**Matching a target minimum direct gap among crystals that contain arsenic**

The question is which of 13 crystals that contain arsenic has a minimum direct gap of 7.17 eV, to within 0.20 eV. We answer it with HSE06@PBE calculations in GPAW, one candidate at a time. The calculations start from structures relaxed with PBE. Each candidate's mean atomic mass, known in advance, appears in the table below.

| candidate | structure | mean atomic mass (u) |
|---|---|---|
| K3As | P6_3/mmc | 48.1 |
| Al4Sb2AsP | Pm | 57.2 |
| Al2GaAsP2 | Cm | 43.4 |
| NbTl6AsSe8 | P-43m | 126.6 |
| LiAsF6 | R-3 | 24.5 |
| BAs | wurtzite | 42.9 |
| Al3AsP2 | Imm2 | 36.3 |
| NaAsSeS | R3m | 52.2 |
| KMgAs | P4/nmm | 46.1 |
| Cs2PdAs2 | Cmcm | 104.4 |
| Ca6AsPCl6 | P4/mmm | 39.9 |
| NaMgAs | P4/nmm | 40.7 |
| NaLiAs2F12 | R-3m | 25.5 |

For crystals that contain arsenic, earlier results link a higher mean atomic mass to a smaller minimum direct gap in most cases, which directs the search.

We start with Al2GaAsP2, whose minimum direct gap comes out at 2.31 eV. To bring the value up, we select LiAsF6, whose mean atomic mass of 24.5 u is lower, and obtain 7.44 eV. The straight line through the last two results meets the target at a mean atomic mass of about 25.5 u, so NaLiAs2F12, with 25.5 u, comes next. It gives 7.26 eV. This crystal is the one sought, and the search ends.